The Fermi velocity of crystals of two elements and the choice of a crystal

The search covers 12 crystals of two elements, with a Fermi velocity of 5.13 ×10⁵ m/s, within 0.30 ×10⁵ m/s, as the aim. One candidate at a time is calculated with TPSS in VASP. The calculations start from structures relaxed earlier with PBE. Already known for each candidate is the mean atomic mass, listed as follows.

| candidate | structure | mean atomic mass (u) |
|---|---|---|
| PbBi | CsCl type | 208.1 |
| PbBi | R-3m | 208.1 |
| NbW | P2_1/m | 138.4 |
| AlCu | R-3m | 45.3 |
| NbCu | R-3m | 78.2 |
| Co3Ir | Cmmm | 92.3 |
| VC | WC type | 31.5 |
| Fe2Ni | P-3m1 | 56.8 |
| FeNi | CsCl type | 57.3 |
| Co3Pd | Cmmm | 70.8 |
| Mn3Al | Fm-3m | 47.9 |
| NbP | WC type | 61.9 |

For crystals of two elements, earlier results show that a higher mean atomic mass mostly goes with a higher Fermi velocity, and this guides the choice.

The first candidate is VC, with a Fermi velocity of 2.81 ×10⁵ m/s. The result is too low, which points to a higher mean atomic mass. The next candidate is therefore NbCu, with a mean atomic mass of 78.2 u, and it gives 5.22 ×10⁵ m/s. This is the crystal in question, and no further candidates need be examined.